This section shows how the biaxial strain in the (001) plane needed for a mean nearest-neighbour distance of 2.75 Å in YRh2 (cubic Laves) can be found by calculation. We accept a deviation of 0.01 Å and use PBEsol in ABINIT. The available settings are limited to -2.25, -1.5, -0.75 and 0 %, and the answer must be sought among these.

We begin at -2.25 % and obtain 2.73 Å. The value so far is too low. We know that stretching a crystal usually moves its atoms apart, so the next setting to try is -0.75 %. It gives 2.77 Å. A straight line through the last two results reaches the target at about -1.50 %. The nearest available setting is -1.5 %, which gives 2.75 Å. The result meets the target of 2.75 Å within the tolerance, and no further runs are needed.